Here, PBE calculations in VASP locate the strain along [001] under uniaxial stress that gives GdCo2Si2 (I4/mmm) a transverse strain of 0.529 % to within 0.080 %. Runs are possible at -2.4, -1.2, +1.2 and +2.4 % only.

The first run, at +1.2 %, gives −0.324 %.

The value so far is too low. Since a crystal that is stretched in one direction usually shrinks across it, the search moves to −1.2 %, which gives 0.360 %.

The step went the right way and stopped short, so the run at −2.4 %, further along, follows and gives 0.739 %.

Between the neighbouring settings −2.4 % and −1.2 % the result passes 0.529 %, yet neither setting reaches the tolerance. The search reports −1.2 % as the closest, with 0.360 %, and estimates from a straight line that the target lies at about −1.7 %.

For reference, the table lists each run in the order in which it was performed.

\begin{tabular}{lr}
\hline
strain (\%) & transverse strain (\%) \\
\hline
1.2 & -0.324 \\
-1.2 & 0.360 \\
-2.4 & 0.739 \\
\hline
\end{tabular}